Choice of pressure for a target density of LuYAl2O6 (I-42m)

For LuYAl2O6 (I-42m), the pressure giving a density of 7.07 g/cm³ (within 0.03 g/cm³) is determined by PBE+SOC calculations in the unnamed code. Runs can be made at 0, 5, 10, 15 and 20 GPa and at no other settings.

At 0 GPa, the first run yields 6.74 g/cm³. The current value is too low, and pressure raises the density. The search therefore moves to 5 GPa, which yields 6.90 g/cm³. A straight line through the last two runs reaches the target at about 10.3 GPa. The nearest available setting, 10 GPa, gives 7.06 g/cm³. This satisfies the target within tolerance, and the search ends.